For Sb (R-3m), which strain along [0001] under uniaxial stress gives a volume per atom of 31.924 Å³, to within 0.020 Å³? Calculations with PBE, run in VASP, will tell us. Calculations are possible at -0.75, 0, +0.75 and +1.5 %, but not at any setting in between.

Starting at 0 %, we obtain 31.773 Å³. The current value is too low, and stretching a crystal usually gives it more volume. This points towards +0.75 %, where the result is 31.928 Å³. This result is close enough to the target, so no further runs are needed.